Selection by shear modulus among crystals of space group R3m that contain sulfur

Among 13 crystals of space group R3m that contain sulfur, one with a shear modulus of 46.46 GPa, within 1.00 GPa, is sought. The shear modulus is calculated for one candidate at a time at the PBE level with the unnamed code. Values of the volume per atom from earlier calculations are given below for all candidates.

```
candidate   volume per atom (Å³)
ZnBe3Se3S                 18.041
Al2CS                     15.723
VAu3Se3S                  27.320
ZnCd3Se3S                 27.120
Mg3ZnSe3S                 25.099
Sn4Te3S5                  28.456
NbCu3Se3S                 22.845
Be3CdTe2S2                21.403
NbAu3Se3S                 28.120
Sn4Se7S                   27.707
TaAu3Se3S                 28.412
Zr4SeS7                   24.355
NbCu3SeS3                 21.762
```

The choice of candidates is guided by earlier results for crystals of space group R3m that contain sulfur, in which those with a larger volume per atom mostly show a lower shear modulus.

1. VAu3Se3S is calculated first and gives 14.76 GPa.
2. As the result is too low, Al2CS is calculated next, its volume per atom of 15.723 Å³ being smaller. It yields 58.21 GPa.
3. A straight line through the last two results places the target at a volume per atom of about 18.859 Å³. Of the remaining candidates, ZnBe3Se3S (18.041 Å³) lies closest and gives 46.16 GPa.

The target of 46.46 GPa is thus met by this crystal, and no further candidates were examined.